**Picking from films that contain selenium by ionisation energy**

I look for an ionisation energy of 4.4 eV, within 0.1 eV, among 14 films that contain selenium. The calculations are done with PW91 in GPAW, one crystal at a time. I should add that the structures themselves were relaxed earlier with PBEsol, not with the method used for these values.

Here is the band gap of each candidate, as found in earlier calculations.

\begin{tabular}{lrrr}
\hline
candidate & crystal structure & film & band gap (eV) \\
\hline
Ti4SeO7(100) & – & 12 Å, Se at the surface & 1.0 \\
Hf3Se2O4(101) & – & 9 Å, Se at the surface & 1.4 \\
Ti2SeO3(001) & – & 9 Å, Se at the surface & 1.7 \\
PbSe(001) & rock salt & 12.2 Å & 0.9 \\
Be3Te2Se(110) & – & 12 Å, Se at the surface & 1.7 \\
Zn6Te5Se(100) & C2 & 19.1 Å & 1.5 \\
Zn2SeS(11-20) & R3m & 5.8 Å & 2.2 \\
SnPb2TeSe2(010) & Immm & 13.1 Å & 0.4 \\
ZnHgSeS(11-20) & R3m & 6.1 Å & 1.4 \\
Pb2SeS(110) & P4/mmm & 6.0 Å & 1.3 \\
ZnCdSe2(11-20) & P3m1 & 8.3 Å & 1.8 \\
Te3Se2O10(001) & – & 9 Å, Se at the surface & 2.4 \\
ZnCdHgSe3(11-20) & P3m1 & 10.5 Å & 1.0 \\
Bi2SeO2(101) & I4/mmm & 3.7 Å & 1.6 \\
\hline
\end{tabular}

For films that contain selenium, I know from earlier results that the ionisation energy mostly rises with the band gap. Where I need a higher ionisation energy, I pick a candidate whose band gap is larger. My first choice is Ti4SeO7(100), with a result of 6.5 eV. That is too high, so I turn to a crystal with a smaller band gap: SnPb2TeSe2(010), at 0.4 eV. It gives 3.9 eV. Since the value lies below the target, I choose a crystal with a larger band gap. This is PbSe(001) (0.9 eV), which gives 4.4 eV. That is within the tolerance, so this is the crystal I was looking for.